Among 9 crystals of the CdI2 type, one with a lattice parameter c of 4.91 Å within 0.07 Å is sought. Candidates are calculated one after the other with r2SCAN+D3(BJ) using VASP. For all candidates, the mean atomic mass is known in advance and is given below.

```
candidate  mean atomic mass (u)
PtS2                       86.4
TiS2                       37.3
HfSe2                     112.1
SiTe2                      94.4
ZrS2                       51.8
SnS2                       60.9
TaO2                       71.0
CaGe2                      61.8
NbTe2                     116.0
```

Among crystals of the CdI2 type, a higher mean atomic mass has generally been found to accompany a larger lattice parameter c in earlier results. The selection of candidates is guided accordingly. The search begins with PtS2, for which the calculation gives 5.08 Å. The result is above the target, which points to a crystal with a lower mean atomic mass. For CaGe2, with a mean atomic mass of 61.8 u, the value obtained is 4.91 Å. This crystal is therefore the one that was sought, and the search ends after two runs.